Among 12 crystals of space group Imm2, a crystal with a maximum atomic spin moment of 1.40 μB, within 0.10 μB, is sought. The candidates are calculated individually with r2SCAN in the unnamed plane-wave code. All calculations start from geometries previously relaxed with PBEsol.

Previous calculations give the following densities of states near the Fermi level for the candidates.

| candidate | DOS within 0.2 eV of the Fermi level (states/eV per atom) |
|---|---|
| Mn3FeNiPd3 | 0.5 |
| LaSmPt2Rh2 | 0.9 |
| VSi4C5 | 0.2 |
| FeCoNi | 0.8 |
| Fe3CoNi3 | 0.7 |
| Zn2CuO3 | 0.5 |
| MnFe2Co2 | 0.9 |
| KCrBiO3 | 0.3 |
| FeCoTe2 | 0.6 |
| KLaCrO3 | 0.1 |
| KCrSbO3 | 0.3 |
| Zr2Ti2VN5 | 0.4 |

Among crystals of space group Imm2, a higher density of states near the Fermi level has in earlier results mostly gone together with a larger maximum atomic spin moment. The search makes use of this tendency.

The first result, for FeCoTe2, is 2.28 μB. The value lies above the target. Moving to a lower density of states near the Fermi level, the next choice is Zr2Ti2VN5 (density of states near the Fermi level: 0.4 states/eV per atom), with the result 1.40 μB. Since the value is sufficiently close to the target of 1.40 μB, this is the crystal that was being looked for. The search required two runs.